We want to find the pressure at which AlP (zinc blende) has a volume per atom of 20.64 Å³, give or take 0.04 Å³. To get there we run GFN1-xTB calculations in tblite 0.8.0. The list of possible settings is short: 0, 1, 2 and 3 GPa. Nothing outside that list can be run.

We begin at 0 GPa, which gives 21.49 Å³. The result is too high. It helps to recall that pressure lowers the volume per atom. Following that, we try 1 GPa, which gives 21.20 Å³.

Putting a straight line through the last two results puts the target at roughly 2.9 GPa. The closest setting is 3 GPa, and there we get 20.67 Å³. This result is close enough to the target of 20.64 Å³, which ends the search.